### Crystals of space group P3m1 that contain nitrogen screened for a target transverse speed of sound

The task is to find, among 13 crystals of space group P3m1 that contain nitrogen, a crystal with a transverse speed of sound of 2.93 km/s, within 0.06 km/s. Candidates are calculated one after another with PET-MAD-S 1.6 in UPET. Values of the volume per atom from earlier calculations are available for all candidates and are listed below.

```
candidate  volume per atom (Å³)
YScGaN3                   11.71
ZrHfN2                    11.78
AlWCN                     11.72
ScAlBiN3                  11.96
Nb2WCN2                   10.82
Sc2GaN3                   13.33
ScAl2InN4                 12.65
Ti2MoCN2                   9.91
TiWN                      12.01
YScAlN3                   11.36
YScInN3                   12.81
AlGa4BN6                  10.32
Ga3As2N                   18.79
```

Earlier results for crystals of space group P3m1 that contain nitrogen show that those with a larger volume per atom mostly have a lower transverse speed of sound. This guides the choice of the next candidate.

For Nb2WCN2, taken first, the result is 4.37 km/s. This is too high, so a crystal with a larger volume per atom is chosen next: Ga3As2N, with a volume per atom of 18.79 Å³. It gives 2.73 km/s. This is too low, so a crystal with a smaller volume per atom is chosen next: YScInN3, with a volume per atom of 12.81 Å³. It gives 4.11 km/s. Since the value lies above the target, Sc2GaN3 follows, with its larger volume per atom of 13.33 Å³. It yields 3.14 km/s. The search is therefore concluded without a crystal that meets the target of 2.93 km/s. On the evidence collected and by the search rule, the volume per atom of the wanted crystal should lie between 13.33 Å³ and 18.79 Å³. No candidate that has not yet been computed lies in this range. Of the crystals examined, Ga3As2N came closest, with 2.73 km/s.